### Finding the strain along [001] under uniaxial stress that gives Bi2SeO2 (I4/mmm) the wanted volume per atom

The question for this entry: at which strain along [001] under uniaxial stress does the volume per atom of Bi2SeO2 (I4/mmm) reach 18.773 Å³, within 0.020 Å³? We answer it with MACE-MPA-0+D3(BJ) calculations in MACE 0.3.16. The setup allows runs at 0, +1.5, +3 and +4.5 % and at nothing in between.

The first run, at 0 %, gives 18.471 Å³. Our last value was too low, and since stretching a crystal usually gives it more volume, we know where to look next. The run at +1.5 % gives 18.617 Å³. A linear estimate from the last two runs points to about +3.1 %. We run at the closest available setting, +3 %, and get 18.764 Å³. That is within the tolerance, so the search ends here.